## Finding the pressure that gives MgZn (CsCl type) a chosen density

Here the pressure serves as the setting to be tuned. The goal is a density of 4.62 g/cm³ for MgZn (CsCl type), within 0.02 g/cm³, as calculated with AM05 in ABINIT 10.8.3. Each calculation must use one of the settings 0, 2.5, 5 and 7.5 GPa. Settings outside this list are not available.

Starting at 0 GPa, the calculation returns 4.29 g/cm³. The last result was too low. The correction follows from the fact that pressure raises the density. The next run was made at 2.5 GPa. This gave 4.47 g/cm³. A linear estimate puts the target at roughly 4.6 GPa. The nearest setting, 5 GPa, gives 4.63 g/cm³. This result lies within the tolerance, so the search ends here.